Calculations with PBEsol, performed in GPAW 26.7.0, are used to find the biaxial strain in the (001) plane that brings the in-plane stress of NbReSi2Ge2 (Cm) to 4.28 GPa within 0.40 GPa. Only the settings -1, -0.5, +0.5 and +1 % could be sampled in the runs.

At −0.5 %, a value of −2.14 GPa is obtained.

Because more stretching needs more tensile stress, and the current value is too low, the search was moved to +1 %. There, 4.00 GPa was obtained.

The target value, 4.28 GPa, is thus reached within the tolerance, and the search was stopped.